Problem: find the biaxial strain in the (0001) plane for which the band gap of SiPbC2 (P3m1) equals 0.50 eV within a tolerance of 0.02 eV. Calculations use r2SCAN in GPAW 26.7.0. The crystal structures were relaxed beforehand with PBE. Consider only -3, -2, -1 and 0 %, since runs at any other setting are not possible here.

At 0 %, the calculation yields 0.80 eV. At the outermost setting the value is too high. The remaining candidates all lie on one side, and the next is -1 %. This run gives 0.72 eV. From the last two runs, a linear estimate gives -3.7 %. The run at the nearest setting, -3 %, yields 0.49 eV. This lies within the tolerance, and the search ends.